Which of 8 crystals of space group R32 has a lattice parameter a of 5.21 Å, within 0.06 Å? I calculated the lattice parameter a for one candidate at a time, using r2SCAN+D3(BJ)-ATM in the unnamed plane-wave code.

Each candidate's mean atomic mass is known beforehand and listed here.

| candidate | mean atomic mass (u) |
|---|---|
| LaLuGa2O6 | 54.9 |
| GaInO3 | 46.5 |
| LaScAl2O6 | 33.4 |
| GaInTe3 | 113.5 |
| BaHfAl2O6 | 46.6 |
| GaInSe3 | 84.3 |
| GaInS3 | 56.1 |
| BaZrAl2O6 | 37.9 |

Among crystals of space group R32, a higher mean atomic mass has mostly gone with a larger lattice parameter a in earlier results. That guided the choice here.

1. First candidate: GaInSe3, giving 6.71 Å.
2. Above the target. LaScAl2O6 has a lower mean atomic mass, 33.4 u, and gives 5.24 Å.

So this crystal is the one that was wanted, and no further candidates need to be checked.